Which of 11 crystals that contain potassium has a band gap of 2.07 eV, within 0.10 eV? The band gap was calculated for one candidate at a time with HSE06 in VASP. Before these calculations, all structures were relaxed with PBE.

The table below lists the mean atomic mass of each candidate, which is already known.

| candidate | mean atomic mass (u) |
|---|---|
| KZnF3 (cubic perovskite) | 32 |
| K2HfCl6 (Fm-3m) | 52 |
| CsK3Ag2Bi2 (Pm) | 110 |
| KTaO3 (R3m) | 54 |
| KYTeS (R3m) | 72 |
| KLaTi2O6 (Fm-3m) | 37 |
| KNaPt4Se3S3 (Cm) | 98 |
| K2NiF6 (Fm-3m) | 28 |
| K2MgCrF6 (I4/mmm) | 27 |
| K3LiCr2O8 (P-3m1) | 25 |
| K2TiHgTe4 (I-42m) | 105 |

In earlier results for crystals that contain potassium, crystals with a higher mean atomic mass have mostly shown a smaller band gap. This observation is used to choose among the candidates. Starting with K2NiF6, the result is 4.16 eV. The next candidate is KYTeS, selected for its higher mean atomic mass of 72 u, since the previous value was too high. Its result is 2.06 eV. For KYTeS, the value of 2.06 eV is close enough to 2.07 eV, and the search is complete.